**A survey of crystals of four elements in search of a wanted minimum direct gap**

The task is to pick, from 11 crystals of four elements, a crystal with a minimum direct gap of 2.664 eV within 0.100 eV. We calculate the minimum direct gap with r2SCAN in VASP 6.6.1, one candidate at a time.

The following table gives the volume per atom of the candidates, as found in earlier calculations.

<table>
<tr><th>candidate</th><th>volume per atom (Å³)</th></tr>
<tr><td>Sc2GaInS6 (P-6m2)</td><td>22.040</td></tr>
<tr><td>MgBeHgS3 (P3m1)</td><td>20.863</td></tr>
<tr><td>ZnCdHgS3 (Cm)</td><td>23.505</td></tr>
<tr><td>ZrHfSn2O6 (Pmm2)</td><td>14.234</td></tr>
<tr><td>GaAu2BiO4 (P-3m1)</td><td>14.745</td></tr>
<tr><td>Ga2CuPSe2 (I-4m2)</td><td>21.279</td></tr>
<tr><td>LaLuTa2O8 (P2)</td><td>12.878</td></tr>
<tr><td>CuAgSb2O4 (Pmn2_1)</td><td>14.699</td></tr>
<tr><td>Si6Ge3Sn3N16 (P1)</td><td>12.277</td></tr>
<tr><td>KIn3P2Te2 (P-4m2)</td><td>33.642</td></tr>
<tr><td>Cd4P6ICl (C2)</td><td>23.467</td></tr>
</table>

Since earlier results for crystals of four elements show that a larger volume per atom mostly goes with a smaller minimum direct gap, this trend serves as a guide in the search.

A first calculation for LaLuTa2O8 yields a minimum direct gap of 4.663 eV.

Since the result is too high, we move to Sc2GaInS6, whose volume per atom of 22.040 Å³ is larger. Its result is 0.534 eV.

Since the result is too low, we move to ZrHfSn2O6, whose volume per atom of 14.234 Å³ is smaller. Its result is 2.280 eV.

Here the search comes to an end without success. According to the guiding rule and the values computed so far, the wanted crystal should have a volume per atom from 12.878 Å³ to 14.234 Å³, but no untried candidate lies in that range. The nearest result was that of ZrHfSn2O6, 2.280 eV.